To settle which biaxial strain in the (0001) plane yields an in-plane stress of −1.023 GPa for Sb2Te2Se (R3m), within 0.100 GPa, a series of PBE+D4 calculations was run in CP2K. Runs are available at -1.6, -0.8, +0.8 and +1.6 % and at no other settings.

The first run, at +0.8 %, gives 0.605 GPa. It is known that more stretching needs more tensile stress. Since the value found so far is too high, the search shifts accordingly to −1.6 %, where the result is −1.313 GPa. As the target sits between the results at −1.6 % and +0.8 %, the setting −0.8 % in between is tried next. The result is −0.640 GPa. Settings −1.6 % and −0.8 % sit next to each other in the available range, and the target of −1.023 GPa falls between their results. Neither is close enough to count, however. The best that can be offered is −1.6 %, which gives −1.313 GPa, together with a linear estimate of about −1.26 % for where the target would be reached.